At which pressure does the minimum direct gap of Sr2ZrSnO6 (P4/mmm) come to 4.27 eV, within 0.04 eV? Calculations with PBEsol in VASP 6.6.1 are used to answer this. Runs are possible at 0, 3, 6, 9 and 12 GPa only, so the answer has to be one of these settings.

A first run is made at 0 GPa and gives 3.73 eV. With the first setting already at the limit of the range and its result too low, every remaining candidate lies on one side. Next in line is 6 GPa, with a result of 4.11 eV. From a linear estimate through the last two runs, the target lies near 8.5 GPa, so the next run is at 9 GPa, the closest setting available. It gives 4.29 eV. This is within the tolerance, and the search ends after three runs.